# Finding the share of Te replaced by Ge that gives CdTe (wurtzite) a target lattice parameter a

For CdTe (wurtzite), we seek the share of Te replaced by Ge at which the lattice parameter a equals 4.52 Å within 0.01 Å, using PBEsol calculations in the unnamed plane-wave code. For reference, the available settings are 0, 5.56, 12.5 and 25 %, and no others.

A first run is made at 5.56 %. The result is 4.54 Å. This is too high. One run does not show which way to go, so a second run is made at 12.5 %. It gives 4.52 Å. This falls within the tolerance, so the search is complete.